**Matching a required ionisation energy within a set of films with (001) faces that contain chlorine**

This search looked for a crystal among 9 films with (001) faces that contain chlorine whose ionisation energy was 5.0 eV to within 0.1 eV. Each candidate was calculated separately with r2SCAN in the unnamed plane-wave code.

The following values of band gap, one per candidate, came from earlier calculations.

| candidate | crystal structure | film | band gap (eV) |
|---|---|---|---|
| NaAgCl2(001) | – | 11 Å, Na at the surface | 2.385 |
| Sr10N5Cl2F3(001) | – | 13 Å, Cl at the surface | 1.498 |
| CuAgCl2(001) | – | 11 Å, Cu at the surface | 0.864 |
| Rb3B3H8Cl4(001) | – | 10 Å, Cl at the surface | 1.677 |
| AgCl(001) | rock salt | 16.6 Å | 1.573 |
| RbCl(001) | rock salt | 10.0 Å | 5.484 |
| LiAgCl2(001) | – | 11 Å, Li at the surface | 2.626 |
| InCl(001) | Cmcm | 20.3 Å | 1.760 |
| GaCl2(001) | Pnna | 14.2 Å | 4.342 |

Earlier results for films with (001) faces that contain chlorine showed that those with a larger band gap mostly had a higher ionisation energy. This guided the choice of candidates. The first candidate was LiAgCl2(001), with an ionisation energy of 5.7 eV. The result was above the target, so the next candidate had a smaller band gap. This was InCl(001) (1.760 eV), which gave 5.0 eV. This crystal was within the tolerance of the target, and the search ended after two runs.